Screening of crystals that contain lithium for a wanted linear thermal expansion coefficient at 300 K

A linear thermal expansion coefficient at 300 K of 30.34 ×10⁻⁶/K, to within 0.70 ×10⁻⁶/K, is the aim of a search among 11 crystals that contain lithium. Candidates are calculated one at a time with LDA in VASP 6.6.1.

For each candidate, the bulk modulus from earlier calculations is shown in the table.

\begin{tabular}{lrr}
\hline
candidate & structure & bulk modulus (GPa) \\
\hline
LiI & rock salt & 26 \\
LiPd2Ge & Heusler & 156 \\
LiGa2Ir & Heusler & 150 \\
Li2MgPb & Heusler & 35 \\
Li2O & antifluorite & 94 \\
Li2S & antifluorite & 46 \\
Li2AlPd & F-43m & 81 \\
Li3Sb & Fm-3m & 37 \\
Li2Te & antifluorite & 30 \\
LiAlCu2 & Heusler & 107 \\
LiGa2Rh & Heusler & 134 \\
\hline
\end{tabular}

It is known from earlier results for crystals that contain lithium that the linear thermal expansion coefficient at 300 K is mostly smaller when the bulk modulus is higher. The search is directed accordingly.

LiPd2Ge is calculated first and yields 14.38 ×10⁻⁶/K. As the value is too low, Li2S is calculated next, its bulk modulus being lower at 46 GPa. The result is 20.36 ×10⁻⁶/K. Too low a value is obtained, so the search moves to a lower bulk modulus. For LiI, with 26 GPa, the result is 41.61 ×10⁻⁶/K. A bulk modulus of about 37 GPa is estimated for the target by a straight line through the last two points. Li3Sb, with 37 GPa, comes nearest and yields 30.69 ×10⁻⁶/K. The crystal sought is thus found after four runs.